The aim is to find a crystal among 12 crystals of space group R-3m whose maximum zone-centre phonon frequency without LO shift is 370.8 cm⁻¹, accurate to 20.0 cm⁻¹. Candidates are run one at a time with SevenNet-0 in SevenNet. For every candidate, the mean atomic mass is known in advance and is listed below.

```
candidate	mean atomic mass (u)
NaPd4Sb2	98.9
CaLi4CdSi2	29.6
HfSnS4	70.9
Mg6As3P	40.2
Zn2Al3GaO8	29.2
Mg3ZnSi2O8	23.0
CaSnS2	55.7
Au4Ru	177.8
CuAsF4	35.7
Ba4TlCdSn2	137.9
Na2Sn2O3	47.3
Al4CoNi2Ru	48.2
```

In earlier work on crystals of space group R-3m, the maximum zone-centre phonon frequency without LO shift has generally been lower where the mean atomic mass is higher, so we pick candidates with that in mind.

For NaPd4Sb2, the first candidate, the calculated maximum zone-centre phonon frequency without LO shift is 171.1 cm⁻¹. This is below the target, so we move to a crystal with a lower mean atomic mass, namely CaSnS2 (55.7 u), which gives 261.4 cm⁻¹. The result is too low. Choosing a lower mean atomic mass, we take CaLi4CdSi2, whose mean atomic mass is 29.6 u, and get 379.2 cm⁻¹. This is within tolerance. The answer is CaLi4CdSi2, with a value of 379.2 cm⁻¹, found after three runs.